Locating a crystal with a chosen formation energy among crystals that contain tellurium

Aim of this experiment: find, among 10 crystals that contain tellurium, one with a formation energy of -0.569 eV/atom (tolerance 0.020 eV/atom). Method: PBE+D3(BJ) in the unnamed code, one candidate after the other.

Previous calculations provide the volume per atom of all candidates, and we summarise them in the table that follows.

| candidate | structure | volume per atom (Å³) |
|---|---|---|
| Nb2Mo2TeSe7 | P3m1 | 20.97 |
| Ga3InTeSe3 | P3m1 | 26.96 |
| Sb4Te2Se3S | Pm | 27.54 |
| Ga3Tl3TeSe5 | Cm | 28.45 |
| VSnTe4 | P3m1 | 27.66 |
| Al4Te2SeS | P3m1 | 26.57 |
| Bi2Sb2Te3Se3 | C2/m | 29.85 |
| Ga5In3Te2Se2S4 | P3m1 | 25.91 |
| TaSnTe2S2 | P-6m2 | 23.26 |
| BiSbTe2 | P3m1 | 32.40 |

Among crystals that contain tellurium, a larger volume per atom mostly goes with a higher formation energy, as earlier results show. We use this to choose which candidate to calculate. Run 1: Sb4Te2Se3S, which gives -0.200 eV/atom. The value exceeds the target. A candidate with a smaller volume per atom is Nb2Mo2TeSe7 (20.97 Å³), and its result is -0.700 eV/atom. Linear estimate from the last two points: a volume per atom of about 22.69 Å³. The closest remaining candidate is TaSnTe2S2, at 23.26 Å³, and it yields -0.556 eV/atom. The search is complete: this is the crystal we were after, found after three runs.